The biaxial strain in the (0001) plane at which Ga3InSe4 (P3m1) reaches a chosen band gap

The question was at which biaxial strain in the (0001) plane the band gap of Ga3InSe4 (P3m1) comes to 0.54 eV, within 0.02 eV. I answered it by calculations with PBE+D3(BJ) in VASP 6.6.1. Only the settings -1.5, -1, -0.5 and 0 % can be run, and no values in between.

The starting point was -1 %, where the result was 0.76 eV. Since the value was too high and the direction was not yet known, I made a second run at -1.5 %, obtaining 0.87 eV. Drawing a straight line through the last two results, one arrives at about 0.00 %. The closest setting available is 0 %, and it gave 0.54 eV. With this result the target is met within the tolerance, after three runs.